Which of 11 crystals that contain sodium has a shear modulus of 82 GPa, within 1 GPa? We calculate the shear modulus one candidate at a time with MACE-MPA-0 in MACE.

For each candidate, the formation energy from earlier calculations is listed here.

| candidate | formation energy (eV/atom) |
|---|---|
| NaBiTe2 (Fdd2) | -0.5314 |
| NaGa2AgSe4 (I-4) | -0.6611 |
| Na5Li2AgO4 (C2/m) | -1.1828 |
| NaLi5MnCl8 (Immm) | -1.7695 |
| Na6SbPS8 (P-4) | -0.8378 |
| Na2CdSiO4 (C222_1) | -2.1599 |
| NaBiO3 (R3c) | -1.2547 |
| NaLaZr2O6 (Cmmm) | -3.2444 |
| Na2LaLuS4 (C2/m) | -1.8417 |
| Na4RuO4 (I4/m) | -1.3876 |
| Na3Al2AgB2S8 (C2) | -0.8331 |

Earlier results for crystals that contain sodium point to a trend. A higher formation energy mostly comes with a lower shear modulus, so we pick candidates accordingly.

1. First up is Na5Li2AgO4, which gives 15 GPa.
2. The result is below the target, which points to a crystal with a lower formation energy. For NaLaZr2O6, with a formation energy of -3.2444 eV/atom, the value obtained is 82 GPa.

The result is close enough to 82 GPa, so we have found the crystal we were after.